For 17 crystals of space group P3m1 that contain sulfur, the question is which one has a band gap of 1.831 eV within 0.100 eV. Runs use HSE06 with VASP 6.6.1, one crystal at a time. The geometries were relaxed with r2SCAN prior to these calculations. For every candidate the mean atomic mass is available beforehand:

```
candidate    mean atomic mass (u)
Cd3Te2S                     104.1
Cd3Hg3SeS5                   98.2
Zn2Cd2SeS3                   66.3
Cd6TeSeS4                    84.1
Zn5HgSe2S4                   67.8
CdHgSeS                     106.0
MgSnPbS3                     74.4
Zn2CdSeS2                    64.4
Hg6Te3Se2S                  148.0
Zn3CdSeS3                    60.5
AgGaS2                       60.4
MnZnS2                       46.1
Zn6SeS5                      52.6
Zn2BeSeS2                    47.1
Zn3Se2S                      64.4
Mg3SeS2                      36.0
Mg2Zn4Se3S3                  53.6
```

Among crystals of space group P3m1 that contain sulfur, a higher mean atomic mass has mostly gone with a smaller band gap in earlier results. The choice of the next candidate relies on this, within crystals of space group P3m1 that contain sulfur only. A first calculation for MgSnPbS3 yields 0.557 eV. Too low: the search moves to a lower mean atomic mass, choosing Mg3SeS2 (36.0 u). The result is 3.761 eV. A linear estimate through the last two points gives a mean atomic mass of about 59.1 u, so AgGaS2, at 60.4 u, is next. It yields 1.801 eV. AgGaS2 meets the target with 1.801 eV, after three runs.